## A target elastic constant C44 among crystals of space group P6_3/mmc

I look for an elastic constant C44 of 97 GPa, within 6 GPa, among 14 crystals of space group P6_3/mmc. The calculations are done with PET-MAD-S 1.6 in UPET, one crystal at a time.

Here is the mean nearest-neighbour distance of each candidate, as found in earlier calculations.

| candidate | mean nearest-neighbour distance (Å) |
|---|---|
| Ti2Al3C4 | 2.04 |
| NaAuAs | 2.76 |
| NaCuSi | 2.58 |
| InCuO2 | 1.92 |
| Nb3Al3C5 | 2.08 |
| NaIn2 | 3.03 |
| Ti3AlB2 | 2.32 |
| LiBeBi | 2.68 |
| Sc2Ga | 2.87 |
| LiBeAs | 2.41 |
| GaInO3 | 1.99 |
| Cs2S | 3.54 |
| NaAgAs | 2.80 |
| NaCuAs | 2.61 |

I rely on a pattern seen earlier for crystals of space group P6_3/mmc: those with a larger mean nearest-neighbour distance mostly show a lower elastic constant C44. For NaAgAs, the first candidate, I find 20 GPa. Since the value lies below the target, I choose a crystal with a smaller mean nearest-neighbour distance. This is Ti2Al3C4 (2.04 Å), which gives 160 GPa. Drawing a straight line through the two latest points, I expect the target at a mean nearest-neighbour distance of about 2.38 Å. I take LiBeAs, at 2.41 Å, the nearest one left, and obtain 18 GPa. A straight line through the last two results puts the target at a mean nearest-neighbour distance of about 2.20 Å. Of the crystals left, Ti3AlB2 comes nearest, at 2.32 Å, and it gives 93 GPa. That is within the tolerance, so this is the crystal I was looking for.